Target: a density of 6.635 g/cm³, with a tolerance of 0.300 g/cm³. Candidates: 12 crystals that contain tantalum. Each is calculated in turn with MACE-MPA-0 in MACE.

The mean atomic mass of each candidate is already known and listed below:

| candidate | structure | mean atomic mass (u) |
|---|---|---|
| Ta4Al3C6 | P6_3/mmc | 67 |
| TaNb3O8 | C2/m | 49 |
| LuTaO4 | Pnc2 | 70 |
| TiTaAl4Co6 | Pmm2 | 58 |
| TaAsP4O10 | Pc | 34 |
| TaNbSiC | Pmm2 | 78 |
| Ta3SiGe5 | C2 | 104 |
| TaCr2 | P6_3/mmc | 95 |
| Ta5NbC6 | Cmmm | 89 |
| TaRe | Cmmm | 184 |
| ZrTaSi | Ima2 | 100 |
| TaNbIn2Se4 | P-6m2 | 102 |

We choose candidates with one rule in mind: in earlier results for crystals that contain tantalum, those with a higher mean atomic mass mostly had a higher density.

First up is TaAsP4O10, which gives 3.703 g/cm³. Because the result is too low, Ta4Al3C6 is calculated next. Its mean atomic mass of 67 u is higher, and it yields 9.966 g/cm³. A straight line through the last two results puts the target at a mean atomic mass of about 49 u. Of the remaining candidates, TaNb3O8 comes closest, with 49 u, and gives 6.674 g/cm³. The result is close enough to 6.635 g/cm³, so we have found the crystal we were after.